## Solution: choosing the biaxial strain in its plane that gives ZrSnF6 (single layer) its wanted ionisation energy

Problem: at which biaxial strain in its plane does the ionisation energy of ZrSnF6 (single layer) reach 6.922 eV, within 0.004 eV? Calculations with PBE in VASP answer this. The setting must be one of -1, -0.5, 0, +0.5 and +1 %, as no other runs are possible.

Starting at 0 %, the result is 6.964 eV. The result lies above the target. To find the direction, a second run is made at +1 %: 7.007 eV. Drawing a straight line through the last two results puts the target at about -0.98 %, so -1 % is run next and gives 6.924 eV. Since this lies within the tolerance of the target value, no further runs are needed.